Which of 8 crystals of four elements has a maximum atomic spin moment of 3.6 μB, within 0.1 μB? The maximum atomic spin moment is calculated for one candidate at a time with BLYP in Quantum ESPRESSO. Before these calculations, the structures were relaxed with PBEsol. The density of states near the Fermi level of each candidate, known from earlier calculations, is listed below.

<table>
<tr><th>candidate</th><th>DOS within 0.2 eV of the Fermi level (states/eV per atom)</th></tr>
<tr><td>MnMoSeS (P3m1)</td><td>0.76</td></tr>
<tr><td>Zr2TiMoN4 (P3m1)</td><td>0.68</td></tr>
<tr><td>MnCrSeS (P3m1)</td><td>1.80</td></tr>
<tr><td>Al3CoNiRh (P4mm)</td><td>0.45</td></tr>
<tr><td>Cs2HfVBr6 (P-3m1)</td><td>0.36</td></tr>
<tr><td>Mg2Fe3Co3C2 (P4mm)</td><td>0.68</td></tr>
<tr><td>MnBiSeS (P3m1)</td><td>0.75</td></tr>
<tr><td>MnWSeS (P3m1)</td><td>0.75</td></tr>
</table>

The choice is guided by earlier results for crystals of four elements, in which the maximum atomic spin moment is mostly larger where the density of states near the Fermi level is higher. Zr2TiMoN4 is taken first and gives 0.0 μB. Since the value is too low, MnCrSeS follows, with its higher density of states near the Fermi level of 1.80 states/eV per atom. The result is 3.6 μB. It is thus the crystal sought, found after two runs.